This search runs through 15 crystals of four elements to find an elastic constant C11 of 261.36 GPa, allowing 10.00 GPa. Calculations with PET-OMat-S in UPET 0.3.1 are done for one crystal at a time.

The volume per atom of each candidate is known from earlier calculations and is listed below.

```
candidate   structure  volume per atom (Å³)
Nb4CrCN4          R3m                  10.7
Zn6Te3Se2S       P3m1                  26.0
LuFeBi2O6          R3                  14.1
VMoSi2C4         P3m1                  11.3
MnCdPI           P3m1                  24.1
TiAlIrRu         P4mm                  14.2
Ga2SbAs2P       I-4m2                  26.1
GaCoAgAu         P4mm                  15.2
Sr2TaVO6       P4/mmm                  13.0
Cs2AlAgBr6      Fm-3m                  32.7
Ge4SnSe3S2       R-3m                  22.6
Zr2WMo3N6        P3m1                  10.8
HfTi2MnO6          R3                  11.5
Ta2Ge2SnC       I-4m2                  21.9
Mg3Cd3TeS5       P3m1                  26.1
```

Among crystals of four elements, a larger volume per atom has mostly gone with a lower elastic constant C11 in earlier results. The choice of candidates follows this.

For the first candidate, Ga2SbAs2P, the calculated elastic constant C11 is 75.59 GPa. Since the value is too low, the search moves to a smaller volume per atom. GaCoAgAu, with 15.2 Å³, gives 137.14 GPa. This is too low, so a crystal with a smaller volume per atom is next: Nb4CrCN4, with 10.7 Å³. It gives 384.04 GPa. A linear estimate places the target at a volume per atom of about 12.9 Å³. Among those not yet calculated, Sr2TaVO6 comes closest with 13.0 Å³. It yields 259.79 GPa. This crystal is the one sought, and the search ends.